Target mean nearest-neighbour distance within a set of crystals of space group Fmmm

The aim is to find which of 11 crystals of space group Fmmm has a mean nearest-neighbour distance of 2.754 Å, to within 0.040 Å. The mean nearest-neighbour distance is calculated for one candidate at a time with PBEsol in VASP. The table below lists the known mean atomic mass of each candidate.

| candidate | mean atomic mass (u) |
|---|---|
| Ta2Al9W | 65.7 |
| SnPb3TeSe2S | 132.2 |
| In3Sn2 | 116.4 |
| La2FeO4 | 56.8 |
| FeCoB | 41.9 |
| Cs2Pt3S4 | 108.8 |
| Zn | 65.4 |
| LaCu2Si2 | 64.4 |
| Nb3W2 | 129.3 |
| RbGaTeSe | 90.4 |
| HfSiO4 | 45.1 |

In earlier work on crystals of space group Fmmm, those with a higher mean atomic mass were mostly found to have a larger mean nearest-neighbour distance. Candidates are picked with this in mind.

First to be calculated is Zn, with a mean nearest-neighbour distance of 2.576 Å.

This is too low, so a crystal with a higher mean atomic mass comes next: RbGaTeSe, whose mean atomic mass is 90.4 u. It gives 2.737 Å.

This is the crystal that was sought, and the search ends here.